The question here is which of 15 films that contain indium has an ionisation energy of 5.369 eV, to within 0.080 eV. We calculate the ionisation energy for one candidate at a time with LDA in SIESTA 5.4.2. For the structures, we used geometries relaxed with PBE. The band gap of each candidate is already known from earlier calculations and is listed below.

| candidate | crystal structure | film | band gap (eV) |
|---|---|---|---|
| AlIn2N3(100) | Cmc2_1 | 10.3 Å | 0.829 |
| Na2InCuP2(001) | – | 7 Å, Na at the surface | 0.172 |
| AlGaInAs3(010) | Imm2 | 6.2 Å | 0.314 |
| Sc3InN4(110) | P4/mmm | 11.4 Å | 0.806 |
| Al2InSb3(11-20) | P3m1 | 4.5 Å | 1.367 |
| Y2ScInN4(100) | I4/mmm | 11.9 Å | 0.254 |
| Ga3InSb4(11-20) | R3m | 6.7 Å | 0.160 |
| In5Sb2As3(100) | Imm2 | 6.8 Å | 0.465 |
| Sc2InN3(001) | Immm | 9.7 Å | 0.781 |
| Li2InCuP2(001) | – | 7 Å, Li at the surface | 0.630 |
| Al2InN3(11-20) | P3m1 | 9.8 Å | 1.190 |
| Al2GaInN4(010) | Cm | 4.9 Å | 0.950 |
| AlIn2AsP2(11-20) | P3m1 | 6.2 Å | 0.619 |
| AlGaInP3(11-20) | P3m1 | 4.0 Å | 1.984 |
| GaIn2As3(11-20) | P3m1 | 10.7 Å | 0.628 |

The choice is guided by earlier results for films that contain indium, in which candidates with a larger band gap mostly have a higher ionisation energy. The search begins with Al2InN3(11-20), giving 5.453 eV. Since the value is too high, a crystal with a smaller band gap comes next. That is Al2GaInN4(010), at 0.950 eV, and it yields 5.529 eV. With Al2GaInN4(010), the result moves further from the target rather than closer, so the band gap alone cannot guide the search. We keep going. Since the value is too high, a crystal with a smaller band gap comes next. That is AlIn2N3(100), at 0.829 eV, and it yields 5.376 eV. This is the crystal we were looking for, so the search ends here.